**Finding the pressure that gives CaHfFe2O6 (R32) a chosen net spin moment per atom**

We look for the pressure at which the net spin moment per atom of CaHfFe2O6 (R32) reaches 0.556 μB within 0.004 μB, and answer this with PBEsol calculations in VASP. Calculations are possible at 0, 1.5, 3 and 6 GPa and at no intermediate or further settings.

The search begins at 0 GPa, where the result is 0.573 μB. A first result above the target at the outermost setting leaves only one direction open. The search therefore turns to 1.5 GPa and finds 0.566 μB. A straight line through the last two runs reaches the target at about 3.6 GPa. The nearest available setting is 3 GPa, and it gives 0.556 μB. This lies within the tolerance of the target, so the search ends.